### Finding a crystal with a target transverse speed of sound among crystals of space group Cm

The aim is to find, among 9 crystals of space group Cm, a crystal whose transverse speed of sound is 1.4 km/s to within 0.1 km/s. The transverse speed of sound was computed with PBEsol in the unnamed code, one candidate at a time.

For each candidate, the volume per atom is already known from earlier calculations, as listed below.

\begin{tabular}{lr}
\hline
candidate & volume per atom (Å³) \\
\hline
MgCdSeS & 25.3 \\
Hg4SeS3 & 26.2 \\
ZrTiPb2O6 & 13.6 \\
Al3SbAsP & 23.9 \\
Cu2HgSnTeSeS2 & 23.6 \\
ZnAlCuSe3 & 21.7 \\
Al3Ga5As4P4 & 21.5 \\
W2PN3 & 10.9 \\
Ga3In3SbAs5 & 26.4 \\
\hline
\end{tabular}

In earlier results for crystals of space group Cm, the volume per atom and the transverse speed of sound mostly move in opposite directions, so that a larger volume per atom goes with a lower transverse speed of sound. We use this to pick candidates.

The search begins with Al3SbAsP. Its transverse speed of sound is 3.2 km/s.

This is too high, so the next candidate should have a larger volume per atom. We chose Hg4SeS3, with a volume per atom of 26.2 Å³, which gives 1.4 km/s.

This crystal therefore meets the requirement, and no further candidates need to be calculated.